### Exercise: choosing from crystals that contain chlorine by volume per atom

Out of 16 crystals that contain chlorine, the aim was to find one with a volume per atom of 28.41 Å³, allowing 1.00 Å³. Candidates were calculated one after another with MACE-MPA-0 in MACE 0.3.16.

The table below listed the candidates with their mean atomic mass, which was known before the search began.

```
candidate           structure  mean atomic mass (u)
CsSnI2Cl               P4/mmm                 108.2
K3NaCrCl6                R-3m                  36.8
Li2BrCl                P4/mmm                  32.3
Li6ZnCl8                Fm-3m                  26.0
AgCl                rock salt                  71.7
Sc2BiClO4              P4/mmm                  49.8
CaCl2                fluorite                  37.0
Mn2NCl                  P-4m2                  39.8
Cs2YAgCl6               Fm-3m                  67.5
K2ICl                    R-3m                  60.1
BaMgPCl                P4/nmm                  57.0
Sn8Sb4BrCl3              R-3m                 101.4
CsCoCl3              P6_3/mmc                  59.6
LiCdCl3      cubic perovskite                  45.1
K3Ca2Cl7               I4/mmm                  37.1
Li6IClO2               P4/mmm                  23.6
```

Earlier data on crystals that contain chlorine showed a higher mean atomic mass mostly paired with a larger volume per atom. The next candidate was chosen with this in mind.

1. We began with CsSnI2Cl and obtained 44.64 Å³.
2. Being too high, the result led to the choice of K2ICl, a crystal with a lower mean atomic mass of 60.1 u, which yielded 38.84 Å³.
3. Since the last result was too high, a candidate with a lower mean atomic mass was taken. For Li6ZnCl8 (26.0 u), 18.51 Å³ was obtained.
4. From the last two results, a linear estimate gave a mean atomic mass of about 42.6 u. Of those not yet calculated, LiCdCl3 was nearest at 45.1 u. It gave 28.35 Å³.

The result was within the tolerance of the target, which identified this crystal as the one sought.